For Sc2AlN3 (I4/mmm), the biaxial strain in the (110) plane required for a volume per atom of 10.20 Å³ within 0.04 Å³ is located by successive PET-OMat-S+D3(BJ) runs in UPET. Calculations are available only at the following settings: -2.4, -1.2, 0, +1.2 and +2.4 %.

An initial run at 0 % gives 10.39 Å³. It is known that stretching a crystal usually gives it more volume. As the value so far is too high, the search moves to -2.4 %, which gives 10.04 Å³. A linear fit to the two most recent results places the target near -1.3 %. At -1.2 %, the nearest setting available, the result is 10.21 Å³. This lies within the tolerance, and the search ends.